At which share of Si replaced by Ge does the mean nearest-neighbour distance of ZnSiN2 (R-3m) come to 1.9951 Å, to within 0.0040 Å? This question is addressed through LDA calculations carried out in CP2K 2026.2. It should be noted that results can be obtained only at 0, 33.3, 66.7 and 100 %.

The initial run was made at 100 % and produced 2.0562 Å. The first run used the setting at one end of the range, and its value came out too high. That leaves only the settings on one side, so 33.3 % is tried next. It gives 1.9739 Å. Since the target falls between the values obtained at 33.3 % and 100 %, an intermediate setting, 66.7 %, was chosen next. The result was 1.9925 Å. The tolerance is met, and the search is accordingly closed.